This search sought the pressure giving SnO2 (rutile) a lattice parameter a of 4.660 Å, within 0.008 Å. All runs used PBEsol with VASP. Runs were possible only at 0, 5, 10 and 15 GPa.

At 0 GPa, the first run gave 4.773 Å. It is known that pressure usually shortens the lattice parameters. Because the current value was too high, 5 GPa was chosen next. It gave 4.724 Å. From a straight line through the last two points, the target lay at about 11.5 GPa. A run at the nearest available setting, 10 GPa, returned 4.681 Å. Since the last step had not gone far enough, the search continued to 15 GPa, which gave 4.643 Å. No setting met the tolerance. The target of 4.660 Å lay between the results for 10 GPa and 15 GPa, two neighbouring settings, but neither result came within the tolerance. The closest was 15 GPa, at 4.643 Å. A linear interpolation between the two results reached the target at about 12.8 GPa.